### The density of crystals of space group C2/m that contain sulfur and a search for a target value

Which of 12 crystals of space group C2/m that contain sulfur has a density of 3.406 g/cm³, within 0.200 g/cm³? I calculate the density with rev-vdW-DF2 in VASP 6.6.1, one candidate at a time.

The following list shows the mean atomic mass of all candidates, which is available before the search begins.

| candidate | mean atomic mass (u) |
|---|---|
| Ge3Te2Se2S2 | 77 |
| GaInS2 | 62 |
| NiPS3 | 37 |
| CoC2S2N2 | 25 |
| WSeS | 98 |
| Mo2SeS3 | 61 |
| SnPS3 | 49 |
| Bi2TeSeS | 131 |
| CoAsS3 | 46 |
| PbSnS2 | 98 |
| Sn2SbAsTe4S | 109 |
| PtSnS4 | 74 |

I choose the next candidate using a trend from earlier results: in crystals of space group C2/m that contain sulfur, a higher mean atomic mass mostly comes with a higher density.

First I calculate Ge3Te2Se2S2, which gives 5.359 g/cm³.

That is too high, so I turn to a crystal with a lower mean atomic mass: NiPS3, whose mean atomic mass is 37 u. It gives 3.410 g/cm³.

So this is the crystal the search was after, and I stop here.